The question is which of 9 crystals of space group P4/mmm that contain carbon has a Fermi velocity of 4.9 ×10⁵ m/s, within 0.1 ×10⁵ m/s. The Fermi velocity is calculated for one candidate at a time with r2SCAN in VASP. Values of mean atomic mass are known in advance for all candidates and are shown below.

```
candidate  mean atomic mass (u)
NbVC2                      42.0
TaMoC2                     75.2
TiMoCN                     42.5
Zr2CO                      52.6
VMoC2                      42.7
ZrNbC2                     52.0
NbAlC2                     36.0
HfWC2                      96.6
NbMoC2                     53.2
```

For crystals of space group P4/mmm that contain carbon, earlier results show that a higher mean atomic mass mostly goes with a higher Fermi velocity. This was used to guide the choice.

NbVC2 was calculated first and gives 5.1 ×10⁵ m/s. This is too high, so a crystal with a lower mean atomic mass is taken next: NbAlC2, with a mean atomic mass of 36.0 u. It gives 4.9 ×10⁵ m/s. With the target of 4.9 ×10⁵ m/s matched within tolerance, the search ends at this crystal after two runs.